The aim is to find which of 13 crystals of three elements has a maximum zone-centre phonon frequency without LO shift of 435.6 cm⁻¹, within 20.0 cm⁻¹, calculating one candidate at a time with r2SCAN in the unnamed plane-wave code.

Earlier calculations already provide volume per atom for all candidates, summarised in this table.

| candidate | volume per atom (Å³) |
|---|---|
| Ta2VN3 (P-6) | 10.665 |
| AgGaS2 (R3m) | 19.074 |
| LiInSe2 (I-42d) | 26.326 |
| YGa4N5 (C2/m) | 10.563 |
| TiSnO4 (I-4m2) | 12.614 |
| ZnCdSb4 (F222) | 29.920 |
| Pb6TeSe5 (P3m1) | 37.149 |
| LaAlO3 (cubic perovskite) | 10.861 |
| Hf2TaC3 (P-3m1) | 11.972 |
| TiGeO3 (cubic perovskite) | 11.445 |
| YScN2 (C2/m) | 13.067 |
| Ta4SiC3 (P6_3/mmc) | 12.389 |
| CoAsO3 (P4mm) | 10.285 |

Guiding the choice is a rule from earlier results for crystals of three elements: as volume per atom rises, maximum zone-centre phonon frequency without LO shift mostly falls.

The search begins with CoAsO3, which gives 710.9 cm⁻¹. Since the result is too high, LiInSe2 is chosen next for its larger volume per atom of 26.326 Å³, and it gives 344.0 cm⁻¹. The value lies below the target. A candidate with a smaller volume per atom is needed. AgGaS2, at 19.074 Å³, gives 370.6 cm⁻¹. Too low. Next is YScN2, whose volume per atom of 13.067 Å³ is smaller, with a result of 622.6 cm⁻¹. After four runs, the search has not found the wanted crystal. The results so far, together with the rule that guided the search, place its volume per atom between 13.067 Å³ and 19.074 Å³, yet none of the untried candidates falls in that range. The closest result came from AgGaS2, with 370.6 cm⁻¹.